We wish to determine the biaxial strain in the (0001) plane that brings the mean nearest-neighbour distance of BaAlSi (P-6m2) to 2.830 Å, to within 0.001 Å. The calculations are made in Quantum ESPRESSO with PBEsol. The available settings are limited to -1.5, -1, -0.5 and 0 %, and the answer must be sought among these.

The first run, at -1.5 %, gives 2.803 Å. The current value is too low. From physics we expect the following: stretching a crystal usually moves its atoms apart. Following this, we continue with -0.5 % and obtain 2.822 Å. If we draw a straight line through the last two runs, it meets the target at roughly -0.08 %. We therefore take the nearest available setting, 0 %, and obtain 2.831 Å. This is within the tolerance of the target, so the search ends here after three runs.